Question: at which biaxial strain in the (001) plane does the volume per atom of ZnGeN2 (Pna2_1) reach 11.69 Å³, within 0.01 Å³? Answered by calculations with PBE in GPAW 26.7.0. Restriction: the setting is limited to -0.5, 0, +0.5 and +1 %.

First result, at 0 %, is 11.78 Å³. The value is too high. Given that stretching a crystal usually gives it more volume, the appropriate next setting is -0.5 %. The run with -0.5 % gives 11.69 Å³. The target is 11.69 Å³, and this result is within the tolerance. Total: two runs.